Among 10 crystals that contain germanium, one with a band gap of 0.435 eV within 0.020 eV is sought. PBE+SOC calculations in VASP 6.6.1 treat one candidate at a time. The following values of mean nearest-neighbour distance come from earlier calculations on the candidates.

| candidate | structure | mean nearest-neighbour distance (Å) |
|---|---|---|
| SiGe | Imm2 | 2.415 |
| SiGe | zinc blende | 2.431 |
| SiGe4Sn3 | P3m1 | 2.578 |
| WMoSiGe | P3m1 | 2.528 |
| Na2CdGe | F-43m | 3.067 |
| GeTe | rock salt | 3.009 |
| SiGe | Pmm2 | 2.404 |
| SiGe | Amm2 | 2.404 |
| SiGe | NiAs type | 2.642 |
| SiGe | wurtzite | 2.426 |

Earlier results for crystals that contain germanium show that those with a larger mean nearest-neighbour distance mostly have a smaller band gap. This trend guides the choice of candidates, and it applies only to crystals that contain germanium.

GeTe comes first and gives 0.241 eV. The result falls short of the target. Next is SiGe (NiAs type), whose mean nearest-neighbour distance is smaller at 2.642 Å, and it gives 0.000 eV. With SiGe (NiAs type), the result moved the wrong way despite its mean nearest-neighbour distance. Other factors play a part, and the search goes on. The next candidate, SiGe (Pmm2), has a smaller mean nearest-neighbour distance of 2.404 Å and gives 0.472 eV. The last two results, joined by a straight line, point to a mean nearest-neighbour distance of about 2.423 Å. Of the remaining crystals, SiGe (wurtzite) (2.426 Å) is nearest, with 0.293 eV. Below target, so a smaller mean nearest-neighbour distance is needed. SiGe (Imm2), at 2.415 Å, gives 0.427 eV. This crystal is the one sought, and the search ends after five runs.